### A crystal with a wanted band gap among crystals of space group R3m

Problem: which of 11 crystals of space group R3m has a band gap of 0.66 eV, within 0.05 eV? The band gap is calculated for one candidate at a time with PBE+D3(BJ) in Quantum ESPRESSO. The mean nearest-neighbour distance of each candidate is known from earlier calculations and is listed in the table below.

| candidate | mean nearest-neighbour distance (Å) |
|---|---|
| GaSbTe2Se | 2.845 |
| GaInSbP | 2.483 |
| AgAsNF | 2.229 |
| BeGeS3 | 2.241 |
| AlBiO3 | 1.951 |
| Zn2SbBr | 2.597 |
| ZnSnSe2 | 2.563 |
| GePbAs2 | 2.531 |
| KSe3Cl | 2.634 |
| CdZnS2 | 2.377 |
| GaInO2 | 2.037 |

Since earlier results for crystals of space group R3m show that a larger mean nearest-neighbour distance mostly comes with a smaller band gap, the mean nearest-neighbour distance serves as a guide.

To start, we take CdZnS2, which gives 1.35 eV. Too high, then. Next is KSe3Cl, whose mean nearest-neighbour distance of 2.634 Å is larger, and it yields 0.68 eV. Since this crystal meets the target, the search is complete after two runs.